We have 10 crystals of space group Immm and want the one whose formation energy is -2.5287 eV/atom, within 0.0800 eV/atom. Each candidate gets its own MACE-MPA-0 calculation in MACE, one after another. Earlier calculations provide the mean nearest-neighbour distance for all of the candidates, collected in this table:

| candidate | mean nearest-neighbour distance (Å) |
|---|---|
| Sc2TaNbO8 | 2.02 |
| Lu2AlSi2 | 2.65 |
| Cd5SeS4 | 2.74 |
| ZrHf2Se6 | 2.77 |
| Ta2NbC3 | 2.23 |
| Ti3VS8 | 2.35 |
| Mn3Al4 | 2.52 |
| Ca2ZnO3 | 2.27 |
| Nb2VN3 | 2.14 |
| Si3GeO8 | 1.79 |

For crystals of space group Immm, earlier results show that the mean nearest-neighbour distance and the formation energy mostly rise together, with a larger mean nearest-neighbour distance going along with a higher formation energy, and that guides the search.

First up is Mn3Al4, which gives -0.1484 eV/atom.

We're above the target, so we pick Si3GeO8, whose mean nearest-neighbour distance of 1.79 Å is smaller. That gives -2.5187 eV/atom.

With that result, close to -2.5287 eV/atom, this crystal is the one the search was looking for.